Using PBE in Quantum ESPRESSO, we look for the pressure at which Nb2C (CdI2 type) reaches a mean nearest-neighbour distance of 2.171 Å, allowing a deviation of 0.001 Å. We cannot choose the setting freely, because runs are possible only at 0, 3, 6 and 12 GPa.

The search begins at 0 GPa, where the value is 2.199 Å. As pressure usually brings the atoms closer together, and the present value is too high, the search moves towards 6 GPa. With this setting we obtain 2.184 Å.

Drawing a straight line through the last two results, we expect the target near 11.2 GPa. We run the closest available setting, 12 GPa, and obtain 2.172 Å. The result therefore meets the target of 2.171 Å within the tolerance, and we end the search.